At which pressure does the lattice parameter b of Mg2SiSnN4 (C2) reach 4.6681 Å, within 0.0060 Å? To answer this, we ran r2SCAN calculations in VASP 6.6.1. Runs exist for 0, 4, 8, 12 and 16 GPa and for no other settings.

A first calculation at 8 GPa comes out at 4.6364 Å. The value so far is too low. Since pressure usually shortens the lattice parameters, the next setting to try is 0 GPa, which gives 4.7021 Å.

A straight line through the last two runs reaches the target at about 4.1 GPa. The nearest available setting is 4 GPa, which gives 4.6671 Å. That is within the tolerance, so the search stops here.